### Finding a crystal with a target mean nearest-neighbour distance among crystals of space group Cmmm

The task is to find, among 8 crystals of space group Cmmm, a crystal with a mean nearest-neighbour distance of 1.91 Å within 0.03 Å. We calculate one candidate after another with vdW-DF3-opt2, using Quantum ESPRESSO. The following table gives the mean atomic mass for each candidate, which is known before the search.

\begin{tabular}{lr}
\hline
candidate & mean atomic mass (u) \\
\hline
NbW & 138.37 \\
Ti4CN3 & 30.69 \\
GaAlN2 & 31.18 \\
Hf4CN3 & 96.00 \\
Zr4CN3 & 52.37 \\
AlWO4 & 45.80 \\
NbMo & 94.43 \\
AlWS4 & 56.51 \\
\hline
\end{tabular}

Earlier results for crystals of space group Cmmm show that those with a higher mean atomic mass mostly have a larger mean nearest-neighbour distance. I use this to guide the choice. For the first candidate, AlWS4, we obtain 2.36 Å. To bring the result down, we look for a crystal with a lower mean atomic mass. GaAlN2, at 31.18 u, gives 1.90 Å. The search stops here, after two runs, because this crystal meets the target closely enough.